# A screen of films that contain aluminium for a given electron affinity

We look for an electron affinity of 4.387 eV, within 0.030 eV, among 10 films that contain aluminium. Each candidate is calculated separately. The method is PBEsol, the program CP2K. We did not relax the structures again. They had been relaxed with r2SCAN before. The table shows the band gap for each candidate. These values come from earlier calculations.

```
candidate,crystal structure,film,band gap (eV)
Li5AlO4(010),Pmmn,9.6 Å,3.254
Al2Se3(010),Cc,13.4 Å,1.824
NbAlO4(001),C2/m,6.2 Å,3.629
Al2SbAs(11-20),P3m1,10.4 Å,1.070
Al5As3P2(11-20),R3m,4.0 Å,2.093
Al3SbPN(010),Cm,7.3 Å,1.050
AlGa2InP4(010),Cm,7.8 Å,1.713
Al2In3As3P2(11-20),R3m,4.1 Å,1.825
Al2InSb3(100),I-4m2,4.4 Å,1.184
AlAs(110),zinc blende,16.1 Å,0.916
```

Earlier results hold a useful hint for films that contain aluminium. Those with a larger band gap tend to have a smaller electron affinity. So the band gap guides the search. The search begins with Al2InSb3(100), which gives 3.818 eV. The result is too low. A crystal with a smaller band gap should help. We choose AlAs(110), at 0.916 eV, and get 4.397 eV. This crystal meets the target of 4.387 eV. The search ends after two runs.